At which strain along [1-100] under uniaxial stress the mean nearest-neighbour distance of NbCuO3 (R-3c) reaches 1.9290 Å, within 0.0007 Å, is determined below by a series of LDA calculations in VASP. The available runs are restricted to the settings -3.6, -2.4, -1.2 and 0 %.

At -3.6 %, the first run yields 1.9267 Å. It is known that stretching a crystal usually moves its atoms apart. With the present value too low, the appropriate next setting is -2.4 %, and it gives 1.9304 Å. Neither -3.6 % nor -2.4 %, which are neighbours among the available settings, gives a result within the tolerance, although the target of 1.9290 Å lies between them. The nearest is -2.4 % with 1.9304 Å. Interpolating linearly, the target would be reached at about -2.9 %.